The question was at which pressure the density of SnPb3 (P3m1) would come to 8.36 g/cm³, with a tolerance of 0.02 g/cm³. Calculations with LDA in GPAW were used to answer it. Only the settings 0, 0.5, 1 and 1.5 GPa were accessible to the calculations.

The search began with a run at 0 GPa and a result of 8.15 g/cm³. The result was too low, and it is known that pressure raises the density. The search therefore moved to 0.5 GPa, which gave 8.26 g/cm³. From the last two runs, a linear estimate placed the target near 0.95 GPa. We used the closest available setting, 1 GPa, and obtained 8.36 g/cm³. This was within the tolerance, and the search ended there.